Using LDA in VASP 6.6.1, the bulk modulus was calculated for one candidate at a time, to find which of 10 crystals that contain germanium reaches 216 GPa, within 5 GPa.

The table lists the mean nearest-neighbour distance of the candidates, as obtained in earlier calculations.

| candidate | structure | mean nearest-neighbour distance (Å) |
|---|---|---|
| MgCdGe | half-Heusler | 2.7338 |
| SrGeS3 | cubic perovskite | 2.5580 |
| Si4GeSn5 | Imm2 | 2.5231 |
| Si5GeSn2 | Pm | 2.4143 |
| Mg2SiGeN4 | Pc | 1.8467 |
| NaAlGe | half-Heusler | 2.7045 |
| SiGe | zinc blende | 2.3836 |
| Mg2Ge | antifluorite | 2.7300 |
| BeGeN2 | I-42d | 1.7830 |
| GeTe | R3m | 2.8256 |

The choice is guided by earlier results for crystals that contain germanium. In these, crystals with a larger mean nearest-neighbour distance mostly have a lower bulk modulus.

1. Starting with SrGeS3, the calculated bulk modulus is 73 GPa.
2. Since the value is too low, the next candidate should have a smaller mean nearest-neighbour distance. That is Mg2SiGeN4, at 1.8467 Å, and it yields 177 GPa.
3. That is too low, so a crystal with a smaller mean nearest-neighbour distance comes next: BeGeN2, with a mean nearest-neighbour distance of 1.7830 Å. It gives 213 GPa.

That settles it. This crystal is the one looked for, after three runs in total.